Which of 9 crystals of three elements has a band gap of 4.00 eV, within 0.20 eV? We calculate the band gap for one candidate at a time, with PBEsol0 in PySCF. The geometries are those relaxed with PBEsol, not with the method used for the values.

Each candidate comes with a known mean atomic mass, listed below.

```
candidate,mean atomic mass (u)
CdPb2Se3 (P-3m1),127.29
CuScO2 (P6_3/mmc),35.12
Al2SbAs (P-4m2),62.66
K2CuP (Cmcm),43.18
In2SbAs (P3m1),106.58
SrTiO3 (cubic perovskite),36.70
ZrPtSi (half-Heusler),104.80
In3As2P (I-4m2),87.55
Cd2AsCl (P3m1),83.80
```

For crystals of three elements, earlier results link the two properties: when the mean atomic mass is higher, the band gap is mostly smaller. We choose candidates with this in mind.

The search begins with CdPb2Se3, at a band gap of 1.32 eV.

This is too low. So we pick a crystal with a lower mean atomic mass: Al2SbAs, with 62.66 u. It gives 2.00 eV.

Too low. CuScO2 has a lower mean atomic mass, 35.12 u. Its result is 4.06 eV.

That matches the target of 4.00 eV, and we stop here after three runs.